A crystal with an ionisation energy of 8.49 eV within 0.20 eV is sought among 14 sheets that contain oxygen. The calculations, performed one candidate at a time, employ r2SCAN+rVV10 in the unnamed plane-wave code. The following table gives the mean nearest-neighbour distance of the candidates, taken from previous calculations.

\begin{tabular}{lrr}
\hline
candidate & form & mean nearest-neighbour distance (Å) \\
\hline
MoO3 & 3 layers & 1.75 \\
Tl2O & 4 layers & 2.52 \\
NbI2O & 2 layers & 2.33 \\
MgTiO3 & single layer & 1.91 \\
ZnSn2O3 & single layer & 2.10 \\
HgSO4 & 2 layers & 1.60 \\
WMoO6 & 2 layers & 1.77 \\
CoMoTeO6 & single layer & 1.85 \\
ZnWO4 & single layer & 1.84 \\
PbSeO3 & 2 layers & 1.83 \\
SnO & 5 layers & 2.22 \\
CrClO & 3 layers & 2.09 \\
NiO2 & 2 layers & 1.86 \\
MgMn2O8 & 3 layers & 1.63 \\
\hline
\end{tabular}

The choice of the next candidate is informed by earlier results for sheets that contain oxygen, in which the ionisation energy tends to be lower where the mean nearest-neighbour distance is larger.

The search starts with WMoO6, which gives 9.17 eV. The result being too high, the search proceeds to NiO2, whose mean nearest-neighbour distance of 1.86 Å is larger. It returns 8.53 eV. Its result meets the target of 8.49 eV, so this is the crystal that was looked for.